The aim is to find which of 8 crystals of space group F-43m has a density of 3.41 g/cm³, to within 0.20 g/cm³. The density is calculated for one candidate at a time with PBEsol in VASP.

For each candidate, the mean atomic mass is available in advance, as follows.

| candidate | mean atomic mass (u) |
|---|---|
| BaNaCeSbO6 | 51.82 |
| NbMnAlCo | 58.44 |
| Fe2NiSi | 49.62 |
| Al4GaHgSe8 | 72.14 |
| SrCaZrNbO6 | 40.78 |
| Y4MgZnS8 | 50.13 |
| HfInFeCo | 102.02 |
| RbKNaInCl6 | 47.51 |

Previous results show a tendency, within crystals of space group F-43m, for a higher mean atomic mass to go with a higher density. This informs the order in which candidates are examined.

RbKNaInCl6 is taken first, and its density is 2.83 g/cm³. Since the result is below the target, Y4MgZnS8 is chosen next for its higher mean atomic mass of 50.13 u. Its result is 3.54 g/cm³. This is the crystal that was sought, and the search ends here.